Finding the pressure that gives Si3Sn2Pb2C3 (R3m) the wanted mean nearest-neighbour distance

The question is simple to state: what pressure gives Si3Sn2Pb2C3 (R3m) a mean nearest-neighbour distance of 2.233 Å, to within 0.006 Å? Calculations with LDA in the unnamed code provide the answer. The settings at which I am able to carry out runs are 0, 4, 8, 12 and 16 GPa.

The first run, at 0 GPa, gives 2.251 Å. My result is too high at this point. Since pressure usually brings the atoms closer together, the next setting should be 4 GPa. It gives 2.220 Å. Between the neighbouring settings 0 GPa and 4 GPa the result passes 2.233 Å, but neither of them comes within the tolerance. Of the two, 4 GPa is closer, giving 2.220 Å. If I draw a straight line between them, it meets the target at roughly 2.3 GPa.